## Search among crystals that contain niobium for a target formation energy

PET-OMat-S calculations in UPET are run one candidate at a time to find which of 11 crystals that contain niobium has a formation energy of -0.24 eV/atom, within 0.05 eV/atom.

Values of the volume per atom from earlier calculations are collected below for all candidates.

```
candidate   structure  volume per atom (Å³)
TiTaNbN3        P-62c                  11.2
NbNiCu2         F-43m                  13.2
NbAlC2         P6_3mc                  13.3
NbV2N3          P-62m                  10.3
TiNbCo4         F-43m                  12.4
NbAl5            R-3c                  16.4
TiNb5CrWC4         Pm                  13.4
TaNbMo2C2        P3m1                  13.3
NbMo             Cmmm                  16.9
NbMo5N6         P-3m1                  10.2
HfNb3N4          R-3m                  11.2
```

Earlier results for crystals that contain niobium show that those with a larger volume per atom mostly have a higher formation energy, and this guides the choice. The search begins with HfNb3N4, which gives -1.15 eV/atom. NbAl5 follows, as its volume per atom of 16.4 Å³ is larger and the last result was too low. The result is -0.23 eV/atom. This is within the tolerance of the target, so this crystal is the one sought.